## Determination of the biaxial strain in the (001) plane at which NbSbO5 (Cc) attains a target band gap

It was to be determined at which biaxial strain in the (001) plane the band gap of NbSbO5 (Cc) comes to 2.113 eV within 0.007 eV. Calculations were performed with VASP at the PBE level. No runs can be carried out except at -2.4, -1.6, -0.8 and 0 %.

Initially, −0.8 % was used, and 2.161 eV was obtained. The first value lies above the target. To establish which way to proceed, a second run was carried out at −1.6 %. The result was 2.210 eV. According to a straight line through the last two runs, the target lies at about −0.02 %. The closest setting available, 0 %, gave 2.112 eV. The tolerance is met, and the search is concluded with three runs in total.